Finding a crystal with a chosen volume per atom among crystals of three elements

Our search covers 11 crystals of three elements. The target is a volume per atom of 19.7 Å³ with a tolerance of 0.7 Å³. Each step is one calculation with PBE in VASP. We start from what is known. The following table lists the mean atomic mass of each candidate.

```
candidate  structure  mean atomic mass (u)
ZrPbO4        P6/mmm                 60.40
Na2Hf2Cd       P-6m2                103.07
PdSn2Se5      P4/mmm                 92.34
Al3BAs4        I-42m                 48.93
Li3GeN         Pm-3m                 21.49
Mg3S2O          Ama2                 25.51
Mg3TiCu4      P4/mmm                 46.87
GaIn2P3        P-3m1                 65.38
Al3BAs4         Pmm2                 48.93
Na6Cd2Mo      P6/mmm                 50.97
MgScI2        P4/mmm                 80.77
```

A trend from earlier results guides the choice. Among crystals of three elements, those whose mean atomic mass is higher mostly have a volume per atom that is larger. We begin with Mg3TiCu4. Its volume per atom comes out as 15.5 Å³. Too low. To bring the value up, we move to a higher mean atomic mass. The next candidate is GaIn2P3 with 65.38 u, and it gives 19.8 Å³. That value is near enough to the target, and we stop here with this crystal.